**Finding a target energy above the bulk among sheets that contain zirconium**

My aim was to find a crystal among 10 sheets that contain zirconium with an energy above the bulk of 0.42 J/m², allowing a deviation of 0.01 J/m². Each candidate was calculated separately with MACE-MPA-0+D3(BJ) in MACE. Earlier calculations give the mean nearest-neighbour distance for every candidate. I list them below.

| candidate | form | mean nearest-neighbour distance (Å) |
|---|---|---|
| ZrPbS2F2 | 3 layers | 2.5070 |
| ZrTiP2Cl2 | 2 layers | 2.4956 |
| ZrSnS4 | 3 layers | 2.5680 |
| Zr2Se3S | 2 layers | 2.6243 |
| ZrHfSe2S2 | 2 layers | 2.5861 |
| CeZrS2O2 | single layer | 2.3705 |
| ZrHf4Se10 | 2 layers | 2.6693 |
| ZrS2 | single layer | 2.5662 |
| ZrTiN2Cl2 | single layer | 2.2161 |
| ZrHf2Se6 | 4 layers | 2.6707 |

I chose the next candidate based on earlier results for sheets that contain zirconium, where a larger mean nearest-neighbour distance usually comes with a higher energy above the bulk.

I started with Zr2Se3S, which gave 0.44 J/m². To bring the result down, I went to ZrSnS4, which has a smaller mean nearest-neighbour distance (2.5680 Å). Its result was 0.45 J/m². With ZrSnS4, the search moved away from the target instead of closer, so the mean nearest-neighbour distance is not all that counts. I still went on with the search. Because the result was too high, I looked for a smaller mean nearest-neighbour distance and chose ZrS2 at 2.5662 Å. I got 0.42 J/m². This crystal is the one I was looking for, so the search ended there.